Determination of the pressure at which RbLiTa2O6 (Fm-3m) reaches a target band gap

Target: band gap of RbLiTa2O6 (Fm-3m) equal to 3.326 eV, tolerance 0.006 eV. Variable: pressure. Method: TASK. Program: GPAW. The geometries are those obtained from an earlier relaxation with PBEsol. Runs are available only at the following settings: 0, 2.5, 7.5 and 10 GPa.

At 0 GPa, the calculated value is 3.209 eV. First run: boundary setting, value too low. Consequently only one direction is open. The next run, with 7.5 GPa, returns 3.299 eV. A straight line through the two most recent results crosses the target at approximately 9.8 GPa. Calculated at 10 GPa: 3.327 eV. The tolerance is met. No further runs are made.